### Screening crystals that contain silver for a target band gap

This search goes through 10 crystals that contain silver to find one with a band gap of 4.5 eV within 0.1 eV. The calculations use HSE06 in VASP 6.6.1, one crystal at a time. Structural relaxation had been done separately, with r2SCAN, prior to the calculations reported here. The mean atomic mass of each candidate is already known and is listed in the following table.

\begin{tabular}{lr}
\hline
candidate & mean atomic mass (u) \\
\hline
CuAgHgGeSe4 (Aem2) & 95.06 \\
Ag5Sn (R32) & 109.68 \\
BeAg2GeS4 (I-42m) & 53.20 \\
AgSbSe (Pnma) & 102.87 \\
TlAgS (Pnma) & 114.77 \\
Sc2CuAgS4 (I-42m) & 48.70 \\
CuAgC4N6 (Amm2) & 25.29 \\
CdAg2SnSe4 (I-42m) & 95.34 \\
ScAgF4 (R-3m) & 38.14 \\
GaCd2AgO4 (I-4) & 58.30 \\
\hline
\end{tabular}

Earlier results for crystals that contain silver show that those with a higher mean atomic mass mostly have a smaller band gap. This guides the choice of the next candidate.

A first calculation, for TlAgS, yields 1.1 eV.

That is below the target, so we choose ScAgF4, whose mean atomic mass of 38.14 u is lower. It gives 4.5 eV.

This crystal is the one sought, and the search ends with two runs in total.